# Search among crystals with the rutile structure for a target band gap

Task: find which of 8 crystals with the rutile structure has a band gap of 0.835 eV, within 0.200 eV. The band gap is calculated for one candidate at a time with PBE+D4 in CP2K.

For guidance, the mean atomic mass of each candidate is known and tabulated here.

<table>
<tr><th>candidate</th><th>mean atomic mass (u)</th></tr>
<tr><td>MgF2</td><td>21</td></tr>
<tr><td>SiO2</td><td>20</td></tr>
<tr><td>CaF2</td><td>26</td></tr>
<tr><td>ZnF2</td><td>34</td></tr>
<tr><td>CdF2</td><td>50</td></tr>
<tr><td>MgH2</td><td>9</td></tr>
<tr><td>LaH2</td><td>47</td></tr>
<tr><td>HgF2</td><td>80</td></tr>
</table>

Earlier results for crystals with the rutile structure show that those with a higher mean atomic mass mostly have a smaller band gap. This guides the choice of candidates.

First candidate: CdF2. Calculated band gap: 2.868 eV. The result is too high. HgF2, with a higher mean atomic mass (80 u), follows and gives 0.882 eV. The search ends here with this crystal. Total: two runs.